**A search over crystals of space group Cmc2_1 for a given mean nearest-neighbour distance**

We want to find, among 11 crystals of space group Cmc2_1, one with a mean nearest-neighbour distance of 2.0959 Å, give or take 0.0300 Å. I calculate the mean nearest-neighbour distance with r2SCAN in VASP for one candidate after the other. The mean atomic mass of each candidate is already known and is listed below.

| candidate | mean atomic mass (u) |
|---|---|
| RbKSe3 | 72.3 |
| WMo2N3 | 69.6 |
| Ni3PtSi4 | 60.4 |
| BaSrCuP2 | 70.1 |
| BaNiF4 | 45.3 |
| Na2GeO3 | 27.8 |
| Ga2InAs3 | 79.8 |
| Zn2CdO3 | 48.5 |
| Cs2Te3 | 129.7 |
| Pd3PtSi4 | 78.3 |
| Al3As2N | 40.8 |

Earlier results for crystals of space group Cmc2_1 show that those with a higher mean atomic mass mostly have a larger mean nearest-neighbour distance, so I used that to guide the choice.

1. Starting with RbKSe3, the result was 2.7865 Å.
2. That is too high, so the next candidate has a lower mean atomic mass: Na2GeO3, with 27.8 u. It gave 1.9242 Å.
3. A linear estimate from the last two results points to a mean atomic mass of about 36.7 u. I took Al3As2N, the nearest of those left with 40.8 u, and got 2.0989 Å.

That matches the target of 2.0959 Å within the tolerance, so this is the crystal I was looking for. It took three runs to find it.